We want to find the biaxial strain in the (010) plane at which ScInSi2O7 (C2) has a density of 4.28 g/cm³, give or take 0.01 g/cm³. The runs use PBEsol in VASP 6.6.1. Only the settings -2, -1, 0, +1 and +2 % can be computed, and the search is restricted to these values.

A first run at 0 % yields 4.20 g/cm³.

The result so far is too low, and stretching a crystal usually lowers its density. On that basis the search continues with -2 %, which returns 4.27 g/cm³. That is close enough to the target of 4.28 g/cm³, and the search stops after two runs.